What pressure gives AlAs (zinc blende) the longitudinal speed of sound we want?

The question here is which pressure brings the longitudinal speed of sound of AlAs (zinc blende) to 6.047 km/s, within 0.020 km/s. We answer it with PBEsol calculations in VASP 6.6.1. The choice is limited to the settings that can actually be calculated, namely 0, 1.5, 3, 4.5 and 6 GPa.

The search opens at 0 GPa, with a result of 5.815 km/s.

The opening run sat at one end of the range of settings, and its value was too low. With only one direction left to explore, we move to 3 GPa, which produces 5.984 km/s.

The last two runs, joined by a straight line, reach the target at roughly 4.1 GPa. So the next run is at 4.5 GPa, the nearest setting available, giving 6.059 km/s.

That is within the tolerance, so the search ends here after three runs.